We look for the strain along [100] under uniaxial stress that brings the density of Ni2SiGe (P2_1/m) to 7.301 g/cm³, to within 0.005 g/cm³, with PBEsol calculations run in VASP. Only -2.4, -1.2, 0, +1.2 and +2.4 % are available as settings for the runs.

At +2.4 %, the first result is 7.206 g/cm³. The value so far is too low. Since stretching a crystal usually lowers its density, the next setting is 0 %, which gives 7.254 g/cm³. From a straight line through the last two points, the target lies at about −2.4 %. At −2.4 %, the nearest available setting, the run gives 7.301 g/cm³. The result is close enough to 7.301 g/cm³, and the search ends here.

For reference, the following table collects the runs described above in the order in which they were made.

```
strain (%),density (g/cm³)
2.4,7.206
0,7.254
-2.4,7.301
```